### Which biaxial strain in the (111) plane brings SrTiO3 (cubic perovskite) to the target minimum direct gap?

At which biaxial strain in the (111) plane does the minimum direct gap of SrTiO3 (cubic perovskite) come to 2.63 eV, within 0.01 eV? We answer this with r2SCAN calculations in the unnamed code. The settings we can compute are limited to -4.5, -3, -1.5 and 0 %.

The starting point is -3 %, with a result of 2.49 eV.

The value is too low. With a single run we cannot yet tell the direction, so the next run is at 0 %, which gives 2.63 eV.

That is within the tolerance, so the search stops here.